To find which of 12 crystals of space group P6/mmm reaches a c-axis Drude plasma energy of 10.161 eV within 0.200 eV, the candidates are calculated one by one with r2SCAN in the unnamed code.

Earlier calculations give the volume per atom of each candidate, as listed below.

<table>
<tr><th>candidate</th><th>volume per atom (Å³)</th></tr>
<tr><td>ScP2</td><td>16.63</td></tr>
<tr><td>NbC2</td><td>9.07</td></tr>
<tr><td>NbAl2</td><td>16.17</td></tr>
<tr><td>LiCu2</td><td>12.33</td></tr>
<tr><td>TiCu2</td><td>12.98</td></tr>
<tr><td>InNi3Sn2</td><td>17.00</td></tr>
<tr><td>NbB2</td><td>9.23</td></tr>
<tr><td>SrGa2Au3</td><td>20.64</td></tr>
<tr><td>Cu2W</td><td>12.85</td></tr>
<tr><td>LaGa2</td><td>23.92</td></tr>
<tr><td>LuB2</td><td>11.11</td></tr>
<tr><td>CaPt5</td><td>18.13</td></tr>
</table>

For crystals of space group P6/mmm, earlier results indicate that a larger volume per atom usually comes with a lower c-axis Drude plasma energy. The search uses this as a guide.

First, CaPt5 is calculated, giving a c-axis Drude plasma energy of 5.779 eV.

To bring the value up, the next candidate is NbC2, whose volume per atom is smaller at 9.07 Å³. The result is 10.265 eV.

At 10.265 eV, the result for NbC2 meets the target. In all, two runs were needed.